**Determination of the share of In replaced by Al at which Ga2In4TeSe5 (single layer) attains a target lattice parameter a**

For Ga2In4TeSe5 (single layer), the share of In replaced by Al giving a lattice parameter a of 4.0537 Å, with a tolerance of 0.0080 Å, was searched for. The calculations were carried out at the PET-OMat-S level using UPET. The accessible settings are restricted to 0, 12.5, 62.5, 75 and 100 %, and no runs are possible at any other value.

The first run, at 12.5 %, gave 4.0338 Å. With the value below the target and only one run available, a second point was required. At 0 %, 4.0545 Å was obtained.

This lies within the tolerance, and the search is ended. An exact value of 4.0537 Å would, by interpolation between the runs, correspond to about 0.5 %.